Control of the transverse strain of HfSiC2 (P3m1) by the strain along [0001] under uniaxial stress

At which strain along [0001] under uniaxial stress does the transverse strain of HfSiC2 (P3m1) reach −0.381 %, within 0.070 %? AM05 calculations in VASP 6.6.1 answer this. Calculations are available only at the following settings: -2, -1, +1 and +2 %.

The search begins at −2 %, with a result of 0.696 %. Because a crystal that is stretched in one direction usually shrinks across it and the value so far is too high, −1 % is the setting to try next. It gives 0.345 %. A straight line through the two latest runs gives about +1.1 %. Rounded to the nearest setting, +1 %, the run yields −0.335 %. The value falls inside the tolerance around the target, −0.381 %, and the search ends.